Search among 9 crystals of space group Fm-3m for an effective hole mass of 2.13 mₑ, within 0.07 mₑ. Each candidate is calculated separately with PBEsol, using Quantum ESPRESSO. For each candidate, the band gap is already available from previous calculations:

| candidate | band gap (eV) |
|---|---|
| Cs2CdPbF6 | 3.5 |
| Cs2TeCl6 | 2.6 |
| Rb2KInF6 | 5.4 |
| Cs2CdPbBr6 | 1.6 |
| Li3As | 1.2 |
| ZrTiPb2O6 | 2.4 |
| Ba2ZnWO6 | 3.0 |
| Na6AgAuO2 | 0.7 |
| Ba2HfTiO6 | 2.5 |

For crystals of space group Fm-3m, earlier results indicate that the effective hole mass is mostly larger where the band gap is larger. The choice of candidates follows this trend.

First candidate: Cs2CdPbF6, with 0.81 mₑ. Since the value is below the target, we move to a larger band gap and take Rb2KInF6, whose band gap is 5.4 eV. The result is 2.10 mₑ. The tolerance is met, and the search ends with this crystal.